Orbital moment of the most magnetic element among crystals that contain iron

Out of 11 crystals that contain iron, we want the one with an orbital moment of the most magnetic element of 0.0713 μB, within 0.0010 μB. Calculations use PBEsol in GPAW and treat one candidate at a time. The maximum atomic spin moment of every candidate is already known from previous calculations. The values are collected here:

```
candidate    structure  max. spin moment of an atom (μB)
TaFe3       Cu3Au type                             1.060
Fe6SiSn           R-3m                             2.484
Fe2CoNi4Pd      P4/mmm                             2.825
FeCoNiPt          Pmmm                             2.825
FeNiAs           P-62m                             1.504
MnFe         CsCl type                             1.717
NbFe3       Cu3Au type                             1.041
FeNi2Pd         P4/mmm                             2.959
FeCo2Pt         P4/mmm                             2.715
Al2Fe4Co          R-3m                             2.055
GaFe3Co4        P4/mmm                             2.771
```

Previous results for crystals that contain iron indicate that the orbital moment of the most magnetic element is mostly higher when the maximum atomic spin moment is larger. That helps us choose among the candidates. For TaFe3, the first crystal we calculate, the orbital moment of the most magnetic element is 0.0589 μB. With the value too low, the next choice is MnFe, which has a larger maximum atomic spin moment of 1.717 μB and gives 0.0422 μB. This is a step in the wrong direction: MnFe moved away from the target even though the maximum atomic spin moment suggested otherwise. We carry on. As the value falls short of the target, the next candidate is chosen with a larger maximum atomic spin moment. This is FeNi2Pd (2.959 μB), which yields 0.0736 μB. The value exceeds the target. Next is Fe2CoNi4Pd, with a smaller maximum atomic spin moment, namely 2.825 μB. The calculation gives 0.0709 μB. The search ends here, since this is the crystal we wanted.